### Finding the share of O replaced by N that gives ZnSnO2 (Pm) a chosen lattice parameter b

The goal here is to find the share of O replaced by N at which ZnSnO2 (Pm) has a lattice parameter b of 3.4403 Å, within 0.0040 Å. We answer this with PBE, using VASP 6.6.1. Keep in mind that the settings are fixed in advance. Only 0, 6.25, 12.5 and 25 % can be used.

A first calculation at 6.25 % yields 3.4539 Å. The value is above the target. With only one run, the direction is not yet known, so we try 25 % next, which gives 3.5253 Å. The last two runs define a straight line, which crosses the target at about 2.7 %. At 0 %, the nearest available setting, the result is 3.4387 Å. Since this is close enough to 3.4403 Å, the search is complete.